Band gap among crystals of space group Cm that contain phosphorus

The task is to find, among 11 crystals of space group Cm that contain phosphorus, one with a band gap of 2.09 eV, within 0.07 eV. Candidates are calculated one by one with GLLB-SC in GPAW 26.7.0. The atomic positions and cells were relaxed with PBEsol before this step.

The mean atomic mass is known for all of them. It is listed below.

| candidate | mean atomic mass (u) |
|---|---|
| Ga2AsP | 61 |
| Al2GaIn2P5 | 51 |
| AlGaIn3P5 | 60 |
| SnPBr | 77 |
| AlGa3AsP3 | 50 |
| Al5GaP6 | 33 |
| Ga4SbAsP2 | 67 |
| Ga3InP4 | 56 |
| AlGa5P6 | 47 |
| YAl2Ga2InP6 | 49 |
| Sn2P2IBr | 84 |

In crystals of space group Cm that contain phosphorus, the band gap is mostly smaller where the mean atomic mass is higher. Earlier results show this, and we use it to choose. For AlGa5P6, the first candidate, the calculation gives 2.61 eV. Since the result is too high, the next candidate has a higher mean atomic mass. This is Ga3InP4, with 56 u. Its result: 2.11 eV. This crystal matches the target 2.09 eV. The search stops after two runs.